Single layers: locating a crystal with a prescribed minimum direct gap

From 11 single layers, a crystal with a minimum direct gap of 1.98 eV, within 0.08 eV, was sought. Each candidate was calculated individually with PW91 in VASP. The mean nearest-neighbour distance of each candidate, known from earlier calculations, is listed below.

| candidate | mean nearest-neighbour distance (Å) |
|---|---|
| GaIn2Bi3S9 | 2.5934 |
| HfSe2 | 2.6858 |
| AuI | 2.6330 |
| AuBr | 2.4891 |
| GaIn2Sb3Te3Se6 | 2.7805 |
| GaInTe2 | 2.6780 |
| GaIn2Sb3S9 | 2.5703 |
| HfO2 | 2.1044 |
| WTeSe | 2.6377 |
| GeSn3O4 | 2.1636 |
| GeSb2Te4 | 2.9918 |

Among single layers, earlier results showed that the minimum direct gap was mostly smaller where the mean nearest-neighbour distance was larger, and candidates were chosen accordingly.

The initial candidate, GaIn2Sb3Te3Se6, gave a minimum direct gap of 0.70 eV. Since the value fell short of the target, the next candidate had a smaller mean nearest-neighbour distance. This was AuBr (2.4891 Å), which gave 2.10 eV. A straight line through the last two results placed the target at a mean nearest-neighbour distance of about 2.5141 Å. Of the remaining candidates, GaIn2Sb3S9 came closest (2.5703 Å) and gave 1.19 eV. The search ended without a match. From the results obtained and the rule that guided the search, the mean nearest-neighbour distance of the wanted crystal was expected to lie between 2.4891 Å and 2.5703 Å, but none of the untried candidates fell in that range. The closest result was that of AuBr, at 2.10 eV.